This section looks for a crystal among 11 crystals of four elements whose effective electron mass is 0.432 mₑ, give or take 0.020 mₑ. Candidates are calculated one by one with LAK in VASP 6.6.1. The minimum direct gap of every candidate is already known from earlier calculations. The table below collects these values.

| candidate | minimum direct gap (eV) |
|---|---|
| ZrHfPb2O6 (Pmm2) | 3.057 |
| YInH6O6 (P-6) | 3.538 |
| AlIn3B2N6 (Cm) | 1.124 |
| Mg3CdSeS3 (Amm2) | 2.784 |
| Sr2TiPbO6 (Fm-3m) | 2.178 |
| LaYH6O6 (P-6) | 4.106 |
| Sc2InB2N5 (R-3m) | 1.504 |
| Al2In3BN6 (P3m1) | 1.174 |
| ZrHf2SiO8 (I-4m2) | 4.785 |
| Cs4GePb3Br12 (Im-3m) | 2.021 |
| Zn5TeSeS3 (Imm2) | 1.834 |

Earlier work on crystals of four elements suggests a helpful rule for them: where the minimum direct gap is larger, the effective electron mass is mostly larger as well. This guides the choice.

Starting with Cs4GePb3Br12, the calculation gives 0.239 mₑ.

That is too low, so we turn to a crystal with a larger minimum direct gap: YInH6O6, whose minimum direct gap is 3.538 eV. It gives 0.395 mₑ.

A linear estimate through the two most recent results gives a minimum direct gap of about 3.898 eV. Of the candidates still available, LaYH6O6 lies nearest at 4.106 eV, and its result is 0.612 mₑ.

The search ended without a match. Going by the results so far and the rule that guided the search, the wanted crystal should have a minimum direct gap between 3.538 eV and 4.106 eV, but none of the untried candidates falls in that range. The closest result was that of YInH6O6, at 0.395 mₑ.